## Longitudinal speed of sound as a selection criterion for crystals of four elements

The 8 crystals of four elements considered here are calculated one at a time with r2SCAN in the unnamed plane-wave code, until one gives a longitudinal speed of sound of 5.383 km/s within 0.090 km/s. The table below lists the mean nearest-neighbour distance for each candidate, taken from earlier calculations.

| candidate | mean nearest-neighbour distance (Å) |
|---|---|
| Ca2MgTeO6 (Fm-3m) | 2.08 |
| Sc2PdPtSb2 (P-4m2) | 2.74 |
| BaNbSbO6 (P312) | 2.07 |
| Zr2HfAlN (Cmcm) | 2.38 |
| Nb2WCN2 (P3m1) | 2.20 |
| Ga5AsP3N (Imm2) | 2.27 |
| FeCoRuGe (R-3m) | 2.50 |
| HfVSn2O8 (Immm) | 1.99 |

For crystals of four elements, earlier calculations indicate that the longitudinal speed of sound is mostly lower where the mean nearest-neighbour distance is larger. The selection of candidates follows this trend.

1. The first calculation, for Ca2MgTeO6, yields 7.587 km/s.
2. The value lies above the target, so Sc2PdPtSb2, whose mean nearest-neighbour distance of 2.74 Å is larger, is calculated next, giving 4.793 km/s.
3. The result falls short of the target. The next candidate is therefore Zr2HfAlN, whose mean nearest-neighbour distance is smaller at 2.38 Å, and it yields 6.036 km/s.
4. The straight line through the two most recent results meets the target at a mean nearest-neighbour distance of about 2.57 Å. Nearest of the rest is FeCoRuGe, at 2.50 Å, with a result of 6.001 km/s.

The mean nearest-neighbour distance of the wanted crystal should lie between 2.50 Å and 2.74 Å, on the evidence of the results so far and the rule behind the search. No untried candidate is to be found there, so the search stopped after four runs. The nearest result was 4.793 km/s, for Sc2PdPtSb2.